## Finding the right share of Ga replaced by Al for a chosen density in GaCo (CsCl type)

At which share of Ga replaced by Al does the density of GaCo (CsCl type) reach 8.98 g/cm³, give or take 0.10 g/cm³? Calculations with PET-OMat-S in UPET 0.3.1 can answer that. The choice is limited to the settings that can actually be calculated, namely 0, 25, 50, 75 and 100 %.

The search opens at 75 %, with a result of 6.87 g/cm³.
It is too low so far, but one run alone cannot tell us which way to move. A second run at 50 % gives 7.57 g/cm³.
This is closer, but not there yet. The next run goes further, to 25 %, and gives 8.25 g/cm³.
The step was in the right direction but too short, so we go on to 0 % and get 8.92 g/cm³.
This meets the target of 8.98 g/cm³ within the tolerance, so no further runs are needed. In all, the search took four runs.